### Adjusting biaxial strain in the (0001) plane to reach a chosen strain normal to the plane in ScZnAlO4 (R3m)

The strain normal to the plane of ScZnAlO4 (R3m) should come to -0.7 % (tolerance 0.1 %). The biaxial strain in the (0001) plane is varied, and each setting is calculated with LDA in VASP. Calculations are limited to -1.5, -0.75, +0.75 and +1.5 %.

The first setting tried is +1.5 %, which gives -1.3 %. Current value too low. As a crystal that is stretched in a plane usually gets thinner across it, -0.75 % is the setting to try now. It gives 0.6 %. A straight line through the last two runs reaches the target at about +0.79 %. The nearest available setting is +0.75 %, which gives -0.7 %. Target reached, and the search ends after three runs.

All runs described above are listed below in the order they were made.

| strain (%) | normal strain (%) |
|---|---|
| 1.5 | -1.3 |
| -0.75 | 0.6 |
| 0.75 | -0.7 |